The aim was a density of 5.49 g/cm³ for Ti6GaAs (P-6m2), within 0.01 g/cm³, by adjusting the biaxial strain in the (0001) plane. All runs were SevenNet-l3i5 calculations in SevenNet. The set-up only allows runs at -2, -1, 0, +1 and +2 %, so I can't check any intermediate values.

At 0 %, the starting point, the result was 5.58 g/cm³.

So far the value had come out too high. As stretching a crystal usually lowers its density, the sensible next step was +2 %, and that run gave 5.49 g/cm³.

That falls within the tolerance, so no further runs were needed.